Finding the biaxial strain in the (001) plane at which Ga4As3P (I-42m) reaches a target band gap

We look for the biaxial strain in the (001) plane at which Ga4As3P (I-42m) has a band gap of 1.31 eV. A difference of 0.01 eV is allowed. The runs use HSE06@PBE in GPAW 26.7.0. The atomic positions and cells had been relaxed with PBE before these runs. We can only run the calculation at -4.5, -3, -1.5 and 0 %. No other settings are available.

The first setting is 0 %. It gives 1.21 eV.

The first setting lies at the end of the range. Its value is too low. So the search continues on the one side that is left, with -1.5 %. This gives 1.30 eV. That is within the tolerance, so the search stops here.